At which biaxial strain in the (001) plane does the density of ZrTaC2 (P4/mmm) equal 10.51 g/cm³, within 0.03 g/cm³? The question is answered by PBE calculations in Quantum ESPRESSO. Results may be obtained at -1.6, -0.8, 0, +0.8 and +1.6 %, but not at intermediate or other settings.

A first calculation at 0 % gives a value of 10.24 g/cm³.
At this stage the result was too low. It is known that stretching a crystal usually lowers its density. Accordingly, the search moved to -0.8 %, where the calculated value was 10.37 g/cm³.
The straight line through the two most recent points crosses the target at about -1.66 %. A run at -1.6 %, the nearest available setting, gives 10.51 g/cm³.
This satisfies the tolerance. In total the search comprised three runs.